**Search among crystals with the zinc-blende structure for a given linear thermal expansion coefficient at 300 K**

Task: among 9 crystals with the zinc-blende structure, find one with a linear thermal expansion coefficient at 300 K of 2.86 ×10⁻⁶/K, within 0.07 ×10⁻⁶/K. Method: LDA. Program: Quantum ESPRESSO 7.5. One candidate per run.

Earlier calculations give the shear modulus of each candidate. The table lists them.

```
candidate,shear modulus (GPa)
GeC,158.26
BAs,132.53
AlN,123.77
BP,168.32
BN,402.19
BSb,90.22
ZnS,37.00
InAs,27.12
AlSb,30.18
```

Among crystals with the zinc-blende structure, a higher shear modulus mostly goes with a smaller linear thermal expansion coefficient at 300 K, according to earlier results. We use this to choose the next candidate.

AlSb is calculated first. The linear thermal expansion coefficient at 300 K is 3.93 ×10⁻⁶/K. This is too high. The next choice is BAs, whose shear modulus is higher, at 132.53 GPa. It gives 3.79 ×10⁻⁶/K. Too high. So the next candidate has a higher shear modulus. This is BP, at 168.32 GPa. Result: 2.82 ×10⁻⁶/K. It matches 2.86 ×10⁻⁶/K within the tolerance. The search ends with this crystal.